Let's find which strain along [111] under uniaxial stress brings the volume per atom of MgO (rock salt) to 9.252 Å³, within 0.005 Å³. The calculations use HSE06 in VASP 6.6.1. We can only run the calculation at a fixed set of settings, namely 0, +0.5, +1 and +1.5 %.

We start at +1 % and get 9.321 Å³. The value so far is too high. We know that stretching a crystal usually gives it more volume, so the next setting should lie on the side that corrects this. That points to 0 %, which gives 9.255 Å³. This is close enough to the target of 9.252 Å³, and we can stop.